**Search for the biaxial strain in the (0001) plane at which AlIn5N6 (P3m1) reaches a target in-plane stress**

For AlIn5N6 (P3m1), the biaxial strain in the (0001) plane is varied until the in-plane stress comes within 0.400 GPa of -1.889 GPa, with each setting calculated in UPET 0.3.1 at the PET-MAD-S 1.6 level. No setting other than -1.5, -0.75, +0.75 and +1.5 % can be used in a run.

Starting at +1.5 %, the first result is 3.848 GPa. The value obtained so far is too high. Since more stretching needs more tensile stress, the next run is made with -0.75 %, which gives -2.072 GPa.

With this result inside the tolerance, the search is complete after two runs. An exact value of -1.889 GPa is expected at roughly -0.680 %, as estimated by interpolation between runs.